### SrCaF4 (P4/mmm): finding the biaxial strain in the (001) plane that gives the wanted mean nearest-neighbour distance

The question here is which biaxial strain in the (001) plane gives SrCaF4 (P4/mmm) a mean nearest-neighbour distance of 2.380 Å, within 0.002 Å. I calculated it with PET-OMAD-S in UPET. The only settings available for runs are -3, -2, -1 and 0 %.

At 0 % the result is 2.413 Å. The result so far is too high. Since stretching a crystal usually moves its atoms apart, I moved to -1 %, which gives 2.402 Å.

From a linear estimate over the last two runs, the target should be near -3.0 %. The nearest setting I can use is -3 %: 2.380 Å. That is close enough to 2.380 Å, so I ended the search here.